**Finding the shear strain between [110] and [001] at which Al2SbP (P-4m2) reaches a wanted band gap**

For Al2SbP (P-4m2), we ask which shear strain between [110] and [001] gives a band gap of 1.224 eV, with a tolerance of 0.003 eV, and answer it with HSE06@PBE runs in GPAW. All structures had been relaxed with PBEsol before these calculations. Runs can be performed at 0, +1.2, +2.4 and +3.6 %, but not at any intermediate setting.

At 0 %, the first result is 1.232 eV. Starting from an extreme setting, the first result came out too high. This leaves the settings on one side only, and the next run, with +1.2 %, yields 1.224 eV. The result falls within the tolerance, and no further runs are needed.